Aim: find the strain along [110] under uniaxial stress at which AlP (zinc blende) has a band gap of 1.188 eV, within 0.020 eV. Method: LDA, run in Elk 10.4.9. Crystal structures were relaxed with PBEsol before these calculations. The available settings are -4.5, -3, -1.5 and 0 %, and no others.

A first run is made at -1.5 %. It gives 1.324 eV. Too high. The direction is not yet known, so a second run is made at 0 %. It gives 1.457 eV. A straight line through the two latest points meets the target at roughly -3.0 %. Next is -3 %, the nearest available, giving 1.177 eV. This is close enough, and the search ends.